Worked exercise: from a list of 11 crystals of three elements, identify one with an electronic permittivity of 2.156, give or take 0.200. The calculations use PBE in Quantum ESPRESSO and are done one by one.

From earlier calculations, the minimum direct gap of each candidate is already known, as listed below.

| candidate | minimum direct gap (eV) |
|---|---|
| Si5SnC6 (P3m1) | 2.4 |
| CaLiF3 (cubic perovskite) | 6.6 |
| ScInN2 (Pmmn) | 1.9 |
| NaAsF6 (R-3) | 4.8 |
| Rb2TeBr6 (Fm-3m) | 2.3 |
| NaBF4 (Cmcm) | 8.0 |
| SrTiO3 (R3m) | 2.7 |
| Cs2PbF6 (Fm-3m) | 3.8 |
| CsCaBr3 (P6_3/mmc) | 4.2 |
| MgSiO3 (R-3) | 6.0 |
| Tl3BrF2 (P-6m2) | 2.1 |

In earlier results for crystals of three elements, those with a larger minimum direct gap have mostly had a lower electronic permittivity, so we choose candidates with this in mind. The search opens with Rb2TeBr6, which gives 3.738. Since the value is too high, we choose Cs2PbF6, with a larger minimum direct gap of 3.8 eV, and obtain 2.125. So this is the crystal we were seeking, and no further candidates need be examined.